The question was which of 9 crystals that contain oxygen has a band gap of 1.8 eV, within 0.2 eV. I calculated the band gap one candidate at a time with PBE in SIESTA 5.4.2.

From calculations done before, the mean nearest-neighbour distance of each candidate is as follows:

\begin{tabular}{lrr}
\hline
candidate & structure & mean nearest-neighbour distance (Å) \\
\hline
Ca2TiReO6 & Fm-3m & 2.1189 \\
La2BiO2 & I4/mmm & 2.6597 \\
W3MoO12 & Amm2 & 1.8342 \\
Sr2TiO4 & I4/mmm & 2.1252 \\
Ag2O & CdI2 type & 2.3389 \\
ZrHf4GeO12 & I222 & 1.9036 \\
LaCd2SbO6 & R-3 & 2.1264 \\
MgSn2O3 & Cmc2\_1 & 2.1128 \\
HfTiO4 & F-43m & 1.8404 \\
\hline
\end{tabular}

Earlier results for crystals that contain oxygen show that those with a larger mean nearest-neighbour distance mostly have a smaller band gap, so I used that to guide the choice.

The first candidate was ZrHf4GeO12, and its band gap came out as 4.4 eV. Since the result was too high, I moved to a crystal with a larger mean nearest-neighbour distance, Ag2O (2.3389 Å), and got 0.0 eV. A linear estimate from the last two results gives a mean nearest-neighbour distance of about 2.1608 Å. The nearest candidate still left was LaCd2SbO6 (2.1264 Å), which gave 1.7 eV. Since this is within the tolerance, this crystal is the answer, found after three runs.